Selecting from crystals of space group Fd-3m by their elastic constants C44

The task is to find, among 12 crystals of space group Fd-3m, one whose elastic constant C44 is 35 GPa within 4 GPa. Candidates are calculated one by one with PBE, using the unnamed plane-wave code. Each candidate has a mean nearest-neighbour distance known from earlier calculations. These values appear in the following table.

\begin{tabular}{lr}
\hline
candidate & mean nearest-neighbour distance (Å) \\
\hline
Ge3P4 & 2.432 \\
SnS2 & 2.603 \\
Ni & 2.433 \\
Co & 2.435 \\
MnSe2 & 2.480 \\
MnS2 & 2.340 \\
MnTe2 & 2.691 \\
Pd & 2.731 \\
SnSe2 & 2.751 \\
MnO2 & 1.919 \\
Ti2C & 2.106 \\
Hf3N4 & 2.122 \\
\hline
\end{tabular}

Previous results for crystals of space group Fd-3m indicate that a larger mean nearest-neighbour distance mostly comes with a lower elastic constant C44. Candidates are chosen with this in mind.

We begin with Co, which gives 92 GPa. Being too high, the value points to a larger mean nearest-neighbour distance. Accordingly, SnSe2 (2.751 Å) is calculated next, giving 24 GPa. A straight line through the last two results puts the target at a mean nearest-neighbour distance of about 2.700 Å. Of the crystals left, MnTe2 comes nearest, at 2.691 Å, and gives 14 GPa. Here the rule of thumb fails, as the value for MnTe2 has moved away from the target. Other factors besides the mean nearest-neighbour distance must play a part, and further candidates are needed. Since the value falls short of the target, the search moves to SnS2, whose mean nearest-neighbour distance of 2.603 Å is smaller. Its result is 32 GPa. That matches the target of 35 GPa within the tolerance, so this is the crystal that was looked for.